Among 13 crystals that contain oxygen, we look for one whose minimum direct gap is 2.36 eV, allowing 0.08 eV. Each candidate's minimum direct gap is calculated in turn using PW91 in ABINIT 10.8.3. The geometries were taken from an earlier relaxation with PBEsol, a method different from the one used here.

What we know beforehand is the mean atomic mass of every candidate, listed here:

```
candidate  structure  mean atomic mass (u)
TiWO5         Pmc2_1                    45
Sr2HfTiO6     P4/mmm                    50
TiSnPb2O6       Pmm2                    68
Li2BeSiO4         Pc                    14
Ba2TiSnO6     P4/mmm                    54
Ca2HfPbO6     P4/mmm                    56
ZrTiO4         I-4m2                    34
ZrHfPb2O6       I4mm                    78
TaNbO5            Pm                    51
NaNbO3           R3m                    33
HfWO5         Pmc2_1                    63
SnC2O6          C222                    27
Li7NbO6           R3                    17
```

Earlier results for crystals that contain oxygen show that those with a higher mean atomic mass mostly have a smaller minimum direct gap, and we use this to guide the choice of the next candidate.

The first candidate is TiSnPb2O6, whose minimum direct gap comes out at 2.14 eV. As this falls short, the next choice is Ca2HfPbO6, whose mean atomic mass of 56 u is lower, and its result is 1.61 eV. With Ca2HfPbO6, the value moved away from the target instead of towards it, which shows that the mean atomic mass is not the only factor. We continue the search. Since the result is below the target, we turn to a crystal with a lower mean atomic mass, namely TiWO5 (45 u). It gives 2.39 eV. This is the crystal we were looking for, so the search ends here after three runs.